**Matching a chosen band gap within a set of crystals that contain oxygen**

The question here is which of 12 crystals that contain oxygen has a band gap of 3.40 eV, within 0.20 eV. We calculate the band gap one candidate at a time, with r2SCAN+rVV10 in VASP. Each candidate's mean atomic mass is available from the outset and is listed below.

\begin{tabular}{lr}
\hline
candidate & mean atomic mass (u) \\
\hline
TiO2 (I4\_1/amd) & 26.62 \\
HfIn4SiO6 (C2) & 63.49 \\
TlSbO2 (R-3m) & 89.53 \\
Li2O (Pn-3m) & 9.96 \\
SnO2 (rutile) & 50.24 \\
Mg3PbO4 (Pm) & 43.01 \\
Ge2SnO3 (Cmmm) & 51.99 \\
SnO (NiAs type) & 67.35 \\
Al2O3 (Pnnm) & 20.39 \\
Zr3O (P6\_322) & 72.42 \\
ZrO2 (P4\_2/nmc) & 41.07 \\
SiO2 (R32) & 20.03 \\
\hline
\end{tabular}

Previous results for crystals that contain oxygen show band gap mostly decreasing as mean atomic mass increases, so the candidates are chosen with that in mind.

1. Our first calculation is for Zr3O, with a result of 0.00 eV.
2. Below target. Going to a lower mean atomic mass, we calculate TiO2 (26.62 u) and get 2.53 eV.
3. Going by a straight line through the last two points, the target should sit at a mean atomic mass of about 10.87 u. The best match still available is Li2O, with 9.96 u. Its result is 3.27 eV.

Since the value is within the tolerance, this is the crystal the search was meant to find.